### The minimum direct gap of HfO2 (Pca2_1) as a function of strain along [010] under uniaxial stress

To pin down the strain along [010] under uniaxial stress at which HfO2 (Pca2_1) had a minimum direct gap of 4.522 eV, within 0.007 eV, a series of PBEsol runs was made in Quantum ESPRESSO. Only a fixed set of settings was available for the simulations: -3, -2, -1 and 0 %.

Starting at −2 %, the calculation returned 4.582 eV. The value was above the target, but one run gave no direction, so the next was made at 0 %, giving 4.666 eV. Drawing a straight line through the two latest results suggested about −3.4 %. The nearest setting, −3 %, gave 4.519 eV. With that, the target of 4.522 eV was met, and the search stopped.

The table that follows records all the runs in the order they took place.

| strain (%) | minimum direct gap (eV) |
|---|---|
| −2 | 4.582 |
| 0 | 4.666 |
| −3 | 4.519 |